### Finding a crystal with a given band gap among crystals of space group I-4

Which of 12 crystals of space group I-4 has a band gap of 2.08 eV, within 0.08 eV? We calculate the band gap for one candidate at a time, with PBEsol in FLEUR. The geometries are those relaxed with r2SCAN, not with the method used for the values.

We already know the mean atomic mass for each candidate:

```
candidate,mean atomic mass (u)
GaCuSiSe4,68.18
CdAgAuSiS4,71.70
MgHgPb2As4,117.37
MgHgSn2As4,95.25
CaMgAlAgS4,40.93
Cd2SnPbP4,84.33
GaAuSiSe4,87.24
Cu2GeSnP4,55.29
In2CuAgSe4,89.62
YScNb2O8,37.31
GeSnS4,53.26
MgZnGaAgS4,49.44
```

Among crystals of space group I-4, a higher mean atomic mass mostly goes with a smaller band gap, as earlier results show. This guides our next pick. First we calculate In2CuAgSe4. We get 0.00 eV. We need a higher value, so we move to a lower mean atomic mass. MgZnGaAgS4 has 49.44 u and gives 1.77 eV. A straight line through the two latest results points to a mean atomic mass near 42.40 u. The remaining candidate closest to this is CaMgAlAgS4 (40.93 u). The calculation yields 2.08 eV. This crystal meets the target. No further calculation is needed.